Picking a crystal by its maximum zone-centre phonon frequency without LO shift from among crystals that contain tellurium

The task: find among 10 crystals that contain tellurium one whose maximum zone-centre phonon frequency without LO shift is 190 cm⁻¹, within 7 cm⁻¹. I worked through the candidates one at a time with PBE+D3 in CP2K 2026.2. Here is the mean atomic mass of each candidate, known in advance:

| candidate | mean atomic mass (u) |
|---|---|
| ZnHgTeSe (R3m) | 118.1 |
| AsTe3H (R-3) | 91.7 |
| Cd2TeS (P3m1) | 96.1 |
| Sb2TeSe2 (R-3m) | 105.8 |
| Bi3Te2S (P-3m1) | 152.4 |
| ZnHg2Te3 (I-4m2) | 141.6 |
| Li2Te (antifluorite) | 47.2 |
| HgTe (P6_3mc) | 164.1 |
| Cd2TeSe (P3m1) | 107.8 |
| CdTe (zinc blende) | 120.0 |

Earlier results for crystals that contain tellurium show that those with a higher mean atomic mass mostly have a lower maximum zone-centre phonon frequency without LO shift, and I used this to guide my choice.

I started with ZnHg2Te3, which gives 171 cm⁻¹. The value is too low, so the next candidate has a lower mean atomic mass: CdTe, at 120.0 u, giving 145 cm⁻¹. The rule of thumb failed for CdTe, whose result moved away from the target. So the mean atomic mass is only part of the picture, and I continued. Since the value is too low, I chose Cd2TeSe, with a mean atomic mass of 107.8 u, which is lower. The result is 176 cm⁻¹. Fitting a straight line to the last two results suggests a mean atomic mass of about 102.3 u. The nearest remaining candidate, Sb2TeSe2 with 105.8 u, gives 188 cm⁻¹. This crystal fits the target of 190 cm⁻¹, and I stopped there after four runs.